## Finding the share of O replaced by S that gives LiAgO (I4/mmm) the wanted formation energy

At which share of O replaced by S does the formation energy of LiAgO (I4/mmm) come to -1.0236 eV/atom, within 0.0200 eV/atom? Calculations with PBE in the unnamed code answer this. Only the settings 0, 25, 50, 75 and 100 % can be used for the calculations.

We start at 50 %, which gives -0.8461 eV/atom. This is too high, and one run alone does not show which way to go, so a second run is made at 100 %. It gives -0.6949 eV/atom. That step was in the wrong direction. We turn around and run at 25 %, which gives -0.9024 eV/atom. That step was in the right direction but too short. We go further, to 0 %, which gives -1.0328 eV/atom. The value falls within the tolerance of the target, which completes the search in four runs.

A complete record of the runs, kept in the order in which they were made, is given below.

| share replaced (%) | formation energy (eV/atom) |
|---|---|
| 50 | -0.8461 |
| 100 | -0.6949 |
| 25 | -0.9024 |
| 0 | -1.0328 |